Crystals that contain indium: screening for a target mean nearest-neighbour distance

The task is to find which of 12 crystals that contain indium has a mean nearest-neighbour distance of 1.7645 Å, within 0.0400 Å. The mean nearest-neighbour distance is calculated for one candidate at a time with mBEEF in VASP. For all candidates, the mean atomic mass is available in advance. The values are as follows.

```
candidate	mean atomic mass (u)
InAgO2 (R-3m)	64
Na2InH4ClO4 (P4/nmm)	22
ScAlIn2N4 (P2/m)	45
HfInIrRu (F-43m)	147
In7Pd3 (Im-3m)	112
InAu6Sb (Pmm2)	177
InBN2 (P-4m2)	38
Nb6AlIn (Pm-3)	87
AlIn3N4 (P-43m)	53
YScIn2N4 (P2/m)	52
In2AgAu2 (P-3m1)	146
InSbF6 (R-3)	44
```

Earlier results for crystals that contain indium show that those with a higher mean atomic mass mostly have a larger mean nearest-neighbour distance. This trend guides the choice of candidates here.

1. First, HfInIrRu was calculated, giving 2.7629 Å.
2. Too high. Following the rule of thumb, InBN2 was chosen next for its lower mean atomic mass of 38 u, and it gave 1.7803 Å.

This identifies the crystal in question, and no further candidates were examined.